# Search among crystals of space group P-3m1 that contain phosphorus for a given mean nearest-neighbour distance

The question is which of 15 crystals of space group P-3m1 that contain phosphorus has a mean nearest-neighbour distance of 2.9130 Å, within 0.0300 Å. The mean nearest-neighbour distance is calculated with r2SCAN in VASP 6.6.1, one candidate after the other.

Known mean atomic mass of each candidate:

```
candidate  mean atomic mass (u)
BaPb2P2                     123
ScBP2                        29
AlIn2SbP2                    73
Ga3AsP2                      58
In2PN                        69
CrMoP2                       52
MgBe2P2                      21
Ta2NbP3                      91
GaMo4P2C                     66
Ti3PO2                       34
B2PN                         17
SrCa2P2                      46
SrZn2P2                      56
SrCd2P2                      75
In3AsP2                      80
```

Earlier results for crystals of space group P-3m1 that contain phosphorus show that those with a higher mean atomic mass mostly have a larger mean nearest-neighbour distance. This guides the choice.

First we calculate ScBP2. The mean nearest-neighbour distance is 2.2547 Å.

This is too low. So a crystal with a higher mean atomic mass is next: Ta2NbP3, with 91 u. It gives 2.5175 Å.

The result is below the target. Next is BaPb2P2, whose mean atomic mass is higher, at 123 u. It gives 2.8895 Å.

This is the one that was looked for. The search stops after three runs.